Calculations with PBEsol in VASP are used to identify the share of Nb replaced by Mo that brings the volume per atom of Ta2Nb3WC3N3 (P31m) to 10.29 Å³, within 0.02 Å³. The set of permitted settings comprises 0, 33.3, 66.7 and 100 % and nothing beyond these.

The search begins at 0 %, where the result is 10.55 Å³. At the limit of the range the value obtained was higher than required. The search therefore moves inward to 33.3 %, for which the calculation gives 10.41 Å³.

The last two runs, joined by a straight line, indicate the target at roughly 62 %. The closest setting that can be used is 66.7 %, where the result is 10.28 Å³. With this result the target of 10.29 Å³ is met within the tolerance, and the search is complete.